# Search over number of layers for a target minimum direct gap of InS (P6_3/mmc)

Runs with LDA in CP2K were carried out on InS (P6_3/mmc) to find the number of layers that gives a minimum direct gap of 1.246 eV, within 0.050 eV. Before the values were calculated, the structures were relaxed with PBE+D3(BJ). The choice of setting is confined to 1, 2, 3 and 4 layers, as runs cannot be performed anywhere else.

A first run was made at 3 layers, giving 1.020 eV. A second run at 4 layers was needed, because the value was too low and one run alone gives no direction. It yielded 0.884 eV. Since the last step moved away from the target, a run on the other side, at 2 layers, was made and gave 1.262 eV. As the target is reached within the tolerance, the search is stopped. Three runs were made in all.